Picking a crystal with a set density of states near the Fermi level from crystals with the Heusler structure that contain cobalt

This brief searches 9 crystals with the Heusler structure that contain cobalt for one whose density of states near the Fermi level is 0.610 states/eV per atom, to within 0.020 states/eV per atom. Each candidate is calculated in turn with LDA (VWN), using FLEUR MaX-R8.1. All geometries had been relaxed with r2SCAN prior to the calculations reported here. The known values of the mean atomic mass for all candidates are as follows.

| candidate | mean atomic mass (u) |
|---|---|
| AlFeCo2 | 50.2 |
| Al2CoRu | 53.5 |
| CoCu2Sn | 76.2 |
| CdCo2Ge | 75.7 |
| CrCo2Ge | 60.6 |
| MnCo2Ge | 61.4 |
| AlGaCo2 | 53.6 |
| TiCo2Ge | 59.6 |
| LiCo2Ge | 49.4 |

Earlier results for crystals with the Heusler structure that contain cobalt show that those with a higher mean atomic mass mostly have a higher density of states near the Fermi level. This guides the choice of candidates.

We start with CrCo2Ge, which gives 0.724 states/eV per atom. Since the value is too high, we turn to Al2CoRu, with a lower mean atomic mass of 53.5 u. The result is 0.606 states/eV per atom. This crystal meets the target within the tolerance, which ends the search after two runs.